### Picking one of the sheets that contain gallium by its ionisation energy

The question was which of 10 sheets that contain gallium had an ionisation energy of 5.783 eV, within 0.060 eV. We calculated the ionisation energy one candidate at a time, with HSE06@PBE in GPAW 26.7.0. We did not relax the structures here. That had been done earlier with PBE+D3(BJ). The band gap of every candidate was already known from earlier calculations. Here they are.

```
candidate                            form  band gap (eV)
GaInSeS     turned 180°, Se over a hollow           1.85
AlGaIn2Se6                   single layer           1.92
GaIn2Se2S                    single layer           2.32
LiGaCl4                          2 layers           4.54
Ga2Te2ICl                        2 layers           2.44
Ga2In2TeS3                       2 layers           1.74
Li3AlGa2S6                       3 layers           3.05
GaSe                             2 layers           2.23
GaAgBr4                      single layer           2.62
GaTeCl                           2 layers           2.94
```

Among sheets that contain gallium, a larger band gap had mostly gone with a higher ionisation energy in earlier results. We used this to choose.

We started with GaIn2Se2S. It gave 6.487 eV. Above the target. A crystal with a smaller band gap was needed. We took Ga2In2TeS3 (1.74 eV), which gave 5.817 eV. That was within the tolerance, so this crystal was the one sought. No more crystals were tried.